This search aimed to find the biaxial strain in the (100) plane that brings the mean nearest-neighbour distance of Sc3AlN4 (Pmmm) to 2.161 Å, within 0.001 Å. All runs used PBEsol in Quantum ESPRESSO. Calculations could be set up at -0.75, 0, +0.75 and +1.5 % and at no other settings.

At +1.5 %, the first calculation gave 2.166 Å. Because stretching a crystal usually moves its atoms apart and the last result was too high, the next setting followed directly: 0 %. Its run gave 2.156 Å.

The last two runs, joined by a straight line, pointed to about +0.75 %. The next run was at +0.75 %, the nearest available setting, and gave 2.161 Å. It lay within the tolerance, and the search stopped there.